**Selecting from crystals that contain sulfur by density**

Which of 12 crystals that contain sulfur reaches a density of 6.624 g/cm³, within 0.200 g/cm³? We answer this with PET-MAD-S 1.6+D3(BJ) in UPET, calculating one candidate at a time. Each candidate comes with a known mean atomic mass, listed below.

| candidate | mean atomic mass (u) |
|---|---|
| Bi3SbTe3S3 (Pm) | 123 |
| MgHg2Te2S (Imm2) | 119 |
| Li2GaInS4 (I-42m) | 41 |
| GaInAg2S4 (I-42m) | 66 |
| SiS2 (Ibam) | 31 |
| Al8Te3Se3S2 (Pm) | 56 |
| MoSeS (P6_3mc) | 69 |
| Sn4Te3SeS4 (P3m1) | 89 |
| In4TeSeS2 (P3m1) | 91 |
| BiSI (Pnma) | 123 |
| Na4SeS (P4/mmm) | 34 |
| MgAu2SiS4 (Pmn2_1) | 72 |

This trend holds for crystals that contain sulfur in earlier results: as the mean atomic mass gets higher, the density mostly gets higher. It guides which candidate comes next. First, we calculate Li2GaInS4 and obtain 3.269 g/cm³. Since the value is too low, we move to a higher mean atomic mass and calculate MgHg2Te2S (119 u), which yields 6.449 g/cm³. The result falls within the tolerance of the target, so this crystal is the one sought, found after two runs.